Task: among 11 films with (110) faces, find one whose electron affinity is 3.017 eV, within 0.060 eV. Candidates are computed one after another. We use r2SCAN in the unnamed plane-wave code. All structures had been relaxed with PBEsol before this step.

The band gap of every candidate is known from earlier calculations. It is shown below.

```
candidate       crystal structure                    film  band gap (eV)
PtSnTe4(110)                 Imma                  11.4 Å          0.179
GaCuSe2(110)                I-42d                  17.7 Å          1.071
Zn2CuGeO4(110)                  –  8 Å, Ge at the surface          1.036
CdTe(110)             zinc blende                  13.8 Å          1.724
SiGe(110)                    C2/c         9.9 Å, H-capped          1.581
PbSe(110)               rock salt                  13.1 Å          1.057
Ge3Sn(110)                   C2/m        11.9 Å, H-capped          0.733
Ga3Sb2As(110)              Cmc2_1                  12.4 Å          1.061
MgZn2CuO4(110)                  –  8 Å, Mg at the surface          1.359
ReMoTe2S2(110)               Imm2                  10.1 Å          0.184
Ca3CdO4(110)               P4/mmm                  11.9 Å          2.382
```

We limit the rule to films with (110) faces. For these, earlier results show that a larger band gap mostly means a smaller electron affinity. The next candidate is chosen accordingly.

We start with GaCuSe2(110). The result is 4.132 eV.

The value is too high. We choose Ca3CdO4(110), whose band gap is larger, at 2.382 eV. It returns 1.881 eV.

Draw a straight line through the last two points. It meets the target near a band gap of 1.720 eV. CdTe(110) is closest, at 1.724 eV, and yields 3.777 eV.

Final step: no candidate qualifies. The results so far call for a band gap between 1.724 eV and 2.382 eV. The search rule points to the same range. None of the candidates not yet tried lies there. Of all three runs, the closest result was 3.777 eV, for CdTe(110).